The question here is the strain along [100] under uniaxial stress at which the density of VNiPt (Imm2) comes to 12.87 g/cm³, within 0.01 g/cm³. It is answered by calculations with PBE in CP2K. Calculations can be done at -2, -1, 0, +1 and +2 % and at no other setting.

The first value, obtained at 0 %, is 12.80 g/cm³. It is known that stretching a crystal usually lowers its density. With the current value too low, the search continues at -1 %, which yields 12.85 g/cm³. Moving in the same direction, since the last step did not go far enough, the next run at -2 % yields 12.91 g/cm³. No available setting meets the target. The target of 12.87 g/cm³ falls between the results of the neighbours -2 % and -1 %, neither of which is close enough, and the nearer one is -1 % at 12.85 g/cm³. Linear interpolation places the target at about -1.3 %.